Search for a target formation energy among crystals that contain niobium

Using RPBE in GPAW, I went through 8 crystals that contain niobium one at a time to find one with a formation energy of -0.486 eV/atom, allowing 0.080 eV/atom.

The table below lists the volume per atom of each candidate, taken from earlier calculations.

<table>
<tr><th>candidate</th><th>structure</th><th>volume per atom (Å³)</th></tr>
<tr><td>K2TaNbO6</td><td>Fm-3m</td><td>13.34</td></tr>
<tr><td>TaNbC2</td><td>P4/mmm</td><td>11.36</td></tr>
<tr><td>LiNbO3</td><td>P4/mbm</td><td>11.73</td></tr>
<tr><td>NbRu</td><td>CsCl type</td><td>16.15</td></tr>
<tr><td>NbAlRu2</td><td>Heusler</td><td>14.99</td></tr>
<tr><td>Ta2NbC3</td><td>I4/mmm</td><td>11.38</td></tr>
<tr><td>LiNbO3</td><td>R3c</td><td>11.26</td></tr>
<tr><td>K2TaNbO6</td><td>P4/mmm</td><td>13.34</td></tr>
</table>

In earlier results for crystals that contain niobium, the formation energy was mostly higher when the volume per atom was larger, which I used to pick the next candidate.

The search began with LiNbO3 (P4/mbm), for which I got -2.339 eV/atom. Since the value was too low, I went for NbAlRu2, with a larger volume per atom of 14.99 Å³. It came out at -0.644 eV/atom. The result fell short, so the next pick was NbRu, which has a larger volume per atom (16.15 Å³). That gave -0.176 eV/atom. No untried candidate had a volume per atom between 14.99 Å³ and 16.15 Å³, which is where the results and the search rule placed the crystal we were after. I closed the search at that point. The closest value came from NbAlRu2, at -0.644 eV/atom.